**Determination of the pressure at which P (Pm-3m) attains a prescribed mean nearest-neighbour distance**

The aim is to identify the pressure for which the mean nearest-neighbour distance of P (Pm-3m) equals 2.3277 Å to within 0.0020 Å. This is addressed by calculations with VASP at the HSE06+D3(BJ) level. Only the settings 0, 2.5, 5 and 10 GPa could be sampled in the runs.

At 2.5 GPa, a value of 2.3605 Å is obtained. The last value was found to be too high. This points to the side of 5 GPa, because pressure usually brings the atoms closer together, and a value of 2.3494 Å was obtained with that setting. A linear estimate from the last two runs places the target at about 9.9 GPa. The calculation is therefore performed at 10 GPa, the closest available setting, and yields 2.3288 Å. Since the deviation from 2.3277 Å is within the tolerance, this setting was accepted and the search was terminated after three runs.